To find the share of Hf replaced by Zr that brings the lattice parameter a of Hf4Te3Se4S (single layer) to 7.4955 Å within 0.0020 Å, runs with PET-OMAD-S in UPET 0.3.1 are made at several settings. Runs could be performed at 0, 25, 50, 75 and 100 % and at no other settings.

The search begins at 100 %, which gives 7.5162 Å.

With the first run placed at the extreme end of the range and its result too high, the search could only move in one direction. 75 % was therefore tried next, giving 7.5039 Å.

A straight line through the last two runs reaches the target at about 58 %. The nearest available setting is 50 %, which gives 7.4948 Å.

The result falls within the tolerance, which concluded the search.

Below, each of the runs described in this section is listed in the order in which it was made.

| share replaced (%) | a (Å) |
|---|---|
| 100 | 7.5162 |
| 75 | 7.5039 |
| 50 | 7.4948 |